**Search among crystals that contain zirconium for a given maximum zone-centre phonon frequency without LO shift**

The question is which of 12 crystals that contain zirconium reaches a maximum zone-centre phonon frequency without LO shift of 493.53 cm⁻¹, with a tolerance of 20.00 cm⁻¹. Candidates are calculated individually with PET-OMat-S in UPET.

For each candidate, the bulk modulus from earlier calculations is given below.

```
candidate,bulk modulus (GPa)
ZrTi2VN4 (P2/m),251.55
ZrHfNiP (P2_1/m),156.03
Zr2TaC (P6_3/mmc),147.98
Zr2Ta3CrN6 (P3m1),256.21
ZrWSiN (R3m),167.20
Zr2HfAl3Ni3 (Amm2),132.45
ZrNb2 (cubic Laves),131.25
Zr10Ge7 (P-31m),115.30
ZrHf4TiSi2O16 (P-4m2),195.94
ZrV3N4 (Cmmm),265.74
ZrB2 (P6/mmm),226.48
Zr2Hf2TiN5 (Immm),242.45
```

The choice is guided by earlier results for crystals that contain zirconium: a higher maximum zone-centre phonon frequency without LO shift is mostly found where the bulk modulus is higher.

1. For the first candidate, ZrV3N4, the maximum zone-centre phonon frequency without LO shift comes out as 631.85 cm⁻¹.
2. Above target. Next is ZrB2, chosen for its lower bulk modulus (226.48 GPa), with the result 748.05 cm⁻¹.
3. Against the trend, ZrB2 moves the result away from the target. The search continues, with bulk modulus treated as a guide rather than a rule. Since the value is above the target, a crystal with a lower bulk modulus is chosen next. This is ZrHfNiP (156.03 GPa), which gives 348.05 cm⁻¹.
4. Joining the two most recent results by a straight line indicates a bulk modulus of about 181.65 GPa. Among those left, ZrHf4TiSi2O16 (195.94 GPa) lies nearest and gives 983.12 cm⁻¹.
5. Fitting a straight line to the last two points gives a target bulk modulus near 165.17 GPa. ZrWSiN, with 167.20 GPa, is the nearest candidate left and gives 501.38 cm⁻¹.

This crystal is the one that was looked for, and the search ends here.